The task is to find, among 12 crystals that contain carbon, a crystal with a mean nearest-neighbour distance of 2.218 Å, within 0.020 Å. The mean nearest-neighbour distance is computed for one candidate after another, using MACE-MPA-0 in MACE 0.3.16. The following table lists the mean atomic mass of each candidate, which is known beforehand.

\begin{tabular}{lr}
\hline
candidate & mean atomic mass (u) \\
\hline
Ba3Zr3In2C2 (P-4m2) & 93.93 \\
HfTa3P2C2 (P3m1) & 100.91 \\
V3WC4 (Pm-3m) & 48.09 \\
HfTa4C5 (Immm) & 96.23 \\
ZrWC2 (Pmm2) & 74.77 \\
Zr2AlC (P6\_3/mmc) & 55.36 \\
Zr3Ti3In2C2 (P-4m2) & 67.09 \\
Ti2NiCN2 (P3m1) & 32.41 \\
Zr2HfCN2 (I4/mmm) & 66.83 \\
Hf2Ti2WC5 (R3m) & 69.66 \\
SiCO4 (C222\_1) & 17.35 \\
Si7GeSnC7 (P3m1) & 29.50 \\
\hline
\end{tabular}

For crystals that contain carbon, earlier results link the mean atomic mass to the mean nearest-neighbour distance. A higher mean atomic mass mostly comes with a larger mean nearest-neighbour distance. The search follows this trend. The first candidate is Ti2NiCN2. Its mean nearest-neighbour distance comes out as 2.045 Å. Too low. Next comes V3WC4, with a higher mean atomic mass of 48.09 u. It yields 2.111 Å. We draw a straight line through the last two results. It reaches the target near a mean atomic mass of 73.51 u. The closest candidate left is ZrWC2 (74.77 u), which gives 2.219 Å. We are done. The answer is ZrWC2, with 2.219 Å. In total we made three runs.